The question here is the share of Ga replaced by In at which the volume per atom of AlGa4Sb5 (Cm) comes to 35.212 Å³, within 0.300 Å³. It is answered by calculations with PBE in VASP 6.6.1. Calculations can be done at 0, 37.5, 62.5, 75 and 100 % and at no other setting.

Starting at 62.5 %, the result is 33.280 Å³.

Too low as it stands, the result leaves the direction open, so a second run is made at 37.5 %, giving 31.991 Å³.

A straight line through the last two runs reaches the target at about 100 %. The nearest setting available is 100 %, which gives 35.282 Å³.

With this value the target of 35.212 Å³ is met, and no further run is needed.

The table below lists every run described above, in the order in which it was made.

| share replaced (%) | volume per atom (Å³) |
|---|---|
| 62.5 | 33.280 |
| 37.5 | 31.991 |
| 100 | 35.282 |